The question addressed is which share of Zr replaced by Sc brings the Grüneisen parameter of ZrB2 (P6/mmm) to 1.29, within 0.01. Answers are obtained from PBEsol calculations carried out in VASP. Within this study, a crystal can be evaluated at 0, 33.3, 66.7 and 100 % only.

The initial setting is 66.7 %. This gives 1.26. The result lies below the target. To establish which way to proceed, the calculation is repeated at 0 %, with the result 1.33. A linear estimate from the two latest runs gives approximately 38 %. The nearest available setting is 33.3 %, where the result is 1.29. This is within the tolerance around the target, and no further runs are needed. The search required three runs in total.

For reference, all runs discussed so far are collected below, in chronological order.

| share replaced (%) | Grüneisen parameter at 300 K |
|---|---|
| 66.7 | 1.26 |
| 0 | 1.33 |
| 33.3 | 1.29 |